The search concerned 12 crystals that contain silicon. An effective hole mass of 1.98 mₑ, with a tolerance of 0.07 mₑ, was to be found, and the candidates were calculated one at a time at the WC level with SIESTA 5.4.2. The geometries used were obtained from a preceding relaxation with r2SCAN.

For each candidate, the band gap was determined in earlier calculations. These values are listed in the following table.

| candidate | structure | band gap (eV) |
|---|---|---|
| HfSiSn2O8 | Cmmm | 2.03 |
| HfSi4GeN8 | Pm | 2.75 |
| SiPbO3 | Amm2 | 1.31 |
| Si5GeN8 | Cc | 4.26 |
| Si4GeSnN8 | Pm | 2.90 |
| HfSi2SnO8 | Cm | 2.87 |
| NbRhSi | half-Heusler | 0.42 |
| ScAlSi2O7 | C2 | 4.53 |
| Ba2SrSi6N2O12 | P3 | 4.77 |
| Sr3Si6N2O12 | P-3 | 4.67 |
| Sr2Si | Pnma | 0.33 |
| KAlSiO4 | P6_3 | 4.71 |

Among crystals that contain silicon, a larger band gap has mostly been found together with a larger effective hole mass in earlier results. The choice of the next candidate is guided by this.

The search was started with Sr2Si. Its effective hole mass was found to be 0.19 mₑ.

The value falls short of the target. Accordingly, Si5GeN8, whose band gap is larger at 4.26 eV, was calculated next and yielded 1.38 mₑ.

Since the last result was too low, a candidate with a larger band gap was taken. For Ba2SrSi6N2O12 (4.77 eV), 1.96 mₑ was obtained.

This crystal meets the tolerance and is recorded as the result of the search, which required three runs.